Calculations with Tersoff in LAMMPS serve to determine the pressure at which Si3Ge2 (Cm) reaches a lattice parameter c of 9.5536 Å, within 0.0050 Å. Calculations can be carried out only at the following settings: 0, 1, 2 and 3 GPa.

The search starts at 2 GPa, which gives 9.4844 Å.

So far the result is too low, and pressure usually shortens the lattice parameters. This points to 0 GPa as the next setting, which yields 9.5536 Å. That result lies within the tolerance, so the search stops here after two runs.